At what biaxial strain in the (001) plane does the band gap of Sr2MgWO6 (I4/m) come to 3.144 eV, within a tolerance of 0.008 eV? This is settled by calculations at the PBE level in VASP. Calculations are, however, available only at -3.6, -2.4, -1.2 and 0 %, so the answer must be drawn from these settings alone.

Starting at -2.4 %, one obtains 3.098 eV.

This is too low, and a single run does not show in which direction to proceed, so a second run is made at -1.2 %. It gives 3.035 eV.

A straight line through the last two runs reaches the target at about -3.3 %. The nearest available setting is -3.6 %, which gives 3.147 eV.

This agrees with the target of 3.144 eV to within the tolerance, and the search ends after three runs.